Here the question is at which pressure the volume per atom of Rh3Pb2Se2 (R-3m) comes to 19.071 Å³ (within 0.060 Å³). Calculations with PBEsol in VASP provide the answer. Runs are available at 0, 2, 4 and 8 GPa and at no other settings.

At 0 GPa, the starting point, the result is 19.440 Å³.

The value so far is too high. Since pressure lowers the volume per atom, the next run moved to 4 GPa, which gave 18.733 Å³.

The linear estimate based on the last two runs is about 2.1 GPa. Running at 2 GPa, the nearest setting on offer, gives 19.064 Å³.

This is close enough to 19.071 Å³ to satisfy the tolerance, and the search stops at this point.